At which biaxial strain in the (001) plane does the density of GaP (zinc blende) come to 4.310 g/cm³, within 0.007 g/cm³? Calculations with PBEsol in VASP are used to answer this. The available settings were limited to -3, -2, -1 and 0 %.

The search begins at 0 %, with a result of 4.165 g/cm³.

The value so far is too low. Since stretching a crystal usually lowers its density, the next setting is -1 %, which gives 4.213 g/cm³.

Linear estimation from the last two runs gives about -3.0 %. At -3 %, the closest setting available, the result is 4.313 g/cm³.

With this value inside the tolerance, the search stops after three runs.